### The strain along [0001] under uniaxial stress that gives La2CrFeO6 (R-3) a chosen density

At which strain along [0001] under uniaxial stress does the density of La2CrFeO6 (R-3) reach 6.55 g/cm³? A deviation of 0.01 g/cm³ is allowed. The runs use MACE-MPA-0 in MACE. The settings at which a calculation may be performed are restricted to -3, -2, -1 and 0 %.

At 0 %, the first run yields 6.44 g/cm³. So far the result was too low. It is known that stretching a crystal usually lowers its density. That pointed to -2 % as the next setting. The run gave 6.51 g/cm³. A straight line through the last two runs reaches the target at about -3.1 %. The nearest available setting is -3 %. It gives 6.54 g/cm³. The value is close enough to the target. No further runs are needed.